Among 8 sheets that contain antimony, one with an ionisation energy of 5.426 eV to within 0.030 eV is sought. Candidates are calculated one after another, using HSE06 in VASP. Structural relaxation preceded the calculations and was carried out with rev-vdW-DF2. For each candidate, the band gap from earlier calculations is given in the following table.

| candidate | form | band gap (eV) |
|---|---|---|
| BSb | single layer | 0.6 |
| Sb2Te2Se | single layer | 0.9 |
| SnSb2Te4 | single layer | 0.8 |
| Sb4Te3Se3 | single layer | 1.0 |
| GeSb2Te4 | 2 layers | 0.6 |
| Ge2BiSbSe5 | parallel, Se over Se | 0.9 |
| PbSb2Te4 | 2 layers | 0.6 |
| In2SbCl | single layer | 1.4 |

For sheets that contain antimony, earlier results indicate that the ionisation energy is mostly higher where the band gap is larger. This trend is used to select the next candidate. For the first candidate, SnSb2Te4, the ionisation energy comes out as 5.045 eV. Since the value falls short of the target, the search moves to a larger band gap and takes Sb4Te3Se3 (1.0 eV). Its result is 5.425 eV. This meets the target within the tolerance, and the crystal sought is thus identified.